Finding a crystal with a given band gap among crystals that contain tungsten

To find which of 13 crystals that contain tungsten reaches a band gap of 1.014 eV within 0.010 eV, candidates are calculated in turn with G0W0@PBEsol in VASP. The geometries of the crystals come from an earlier relaxation with PBE+D3(BJ). The mean atomic mass of each candidate is known beforehand and appears in the table below.

| candidate | structure | mean atomic mass (u) |
|---|---|---|
| W2SeS3 | P3m1 | 90.47 |
| W2TeS3 | P3m1 | 98.58 |
| WTeSe | P-6m2 | 130.14 |
| W2TeSe3 | P2_1/m | 122.03 |
| Au2WS4 | P-42m | 100.86 |
| WMoS4 | Pm | 68.01 |
| WMoSe4 | P-6m2 | 99.28 |
| WMo3S8 | P-6m2 | 60.68 |
| WSeS | R3m | 98.29 |
| WMoTe4 | P-6m2 | 131.70 |
| Cu2WS4 | P-42m | 62.74 |
| WSeS | P6_3mc | 98.29 |
| WMoS4 | P-6m2 | 68.01 |

In earlier results for crystals that contain tungsten, candidates with a higher mean atomic mass have mostly had a smaller band gap. This is used here to narrow the choice.

We begin with WMoTe4, for which the calculation gives 0.879 eV.

Since the last result is too low, W2TeSe3 is chosen next for its lower mean atomic mass of 122.03 u. The calculation gives 1.011 eV.

This crystal meets the requirement, and the search is complete after two runs.